To identify which of 13 films that contain tin has a surface energy of 1.15 J/m² within 0.06 J/m², we calculate the candidates one at a time with PBE in Quantum ESPRESSO 7.5. For each candidate, the mean nearest-neighbour distance is known from earlier calculations and appears in the table below.

\begin{tabular}{lrrr}
\hline
candidate & crystal structure & film & mean nearest-neighbour distance (Å) \\
\hline
GeSn3C2(11-20) & P3m1 & 7.6 Å & 2.25 \\
SrSnN2(100) & P4/nmm & 6.0 Å & 2.19 \\
Zr2NiPtSn2(11-20) & R3m & 4.4 Å & 2.55 \\
SnSiO4(010) & Cmmm & 9.8 Å & 1.86 \\
InAgSn(010) & Cm & 4.3 Å & 2.95 \\
Sn4PbTe5(110) & I4/mmm & 6.4 Å & 2.97 \\
SnPb4Te4Se(11-20) & R3m & 4.6 Å & 2.98 \\
Ni2CuSn(001) & Cmcm & 4.3 Å & 2.53 \\
TiSnO4(010) & Cmmm & 10.1 Å & 1.98 \\
Mg2SiSnN4(100) & I-4 & 9.5 Å & 1.87 \\
GeSnO4(100) & Pmn2\_1 & 7.7 Å & 1.91 \\
AuSn4(001) & Ccce & 9.8 Å & 2.83 \\
CuAgAu2Sn2(100) & Immm & 4.0 Å & 2.72 \\
\hline
\end{tabular}

We rely on earlier results for films that contain tin, in which a larger mean nearest-neighbour distance mostly accompanies a lower surface energy, to select among the candidates.

1. We start with CuAgAu2Sn2(100), whose surface energy comes out at 0.60 J/m².
2. To bring the value up, we select GeSn3C2(11-20), whose mean nearest-neighbour distance of 2.25 Å is smaller, and obtain 0.72 J/m².
3. This is too low, so we turn to a crystal with a smaller mean nearest-neighbour distance: TiSnO4(010), with 1.98 Å, gives 0.72 J/m².
4. Being below the target, this points to a crystal with a smaller mean nearest-neighbour distance, and SnSiO4(010), at 1.86 Å, yields 1.13 J/m².

The result identifies this crystal as the one sought.